I need the biaxial strain in the (0001) plane at which ZrTaSi2 (R-3m) has a strain normal to the plane of 1.61 %, with a tolerance of 0.30 %. To find it I ran PBEsol calculations in the unnamed code at several settings. My runs are limited to -2, -1, +1 and +2 %.

A first calculation at +2 % yields -3.11 %.
Status: the value is too low. From physics, a crystal that is stretched in a plane usually gets thinner across it. I therefore ran -1 % next, which returned 1.49 %.
This value is acceptable, and I stopped the search.